Which of 15 crystals of space group Immm that contain oxygen has a density of 5.525 g/cm³, within 0.100 g/cm³? Calculations with CHGNet 0.3.0 in the chgnet package, one candidate at a time, can find out.

Known values of mean atomic mass for all candidates are collected below.

| candidate | mean atomic mass (u) |
|---|---|
| Ca2Zn3O5 | 35.63 |
| Ti2NbWO8 | 41.71 |
| Si2GeSnO8 | 31.29 |
| Ca2Cu3O5 | 35.08 |
| Ti2NbVO8 | 30.63 |
| Sr2PdO3 | 54.94 |
| Ca2Ni3O5 | 33.62 |
| Ce2ZrO6 | 51.94 |
| TiTa2NbO8 | 52.56 |
| NbVIr2O8 | 54.69 |
| Li2PdO2 | 30.46 |
| HfTi3O8 | 37.51 |
| Ti3VO8 | 26.88 |
| VSn3O8 | 44.59 |
| TiNbV2O8 | 30.89 |

A useful pattern holds for crystals of space group Immm that contain oxygen in earlier results: a higher mean atomic mass mostly comes with a higher density.

First up is VSn3O8, with a result of 6.168 g/cm³. Above the target, then. Next in line is Ti2NbWO8, chosen for its lower mean atomic mass of 41.71 u, and it gives 5.978 g/cm³. The last two points suggest, along a straight line, a mean atomic mass near 34.84 u. Among those left, Ca2Cu3O5 is closest at 35.08 u, and its result is 5.042 g/cm³. A straight line through the last two results puts the target at a mean atomic mass of about 38.50 u. Of the candidates left, HfTi3O8 comes nearest (37.51 u), and it gives 5.570 g/cm³. This crystal fits, and the search ends here.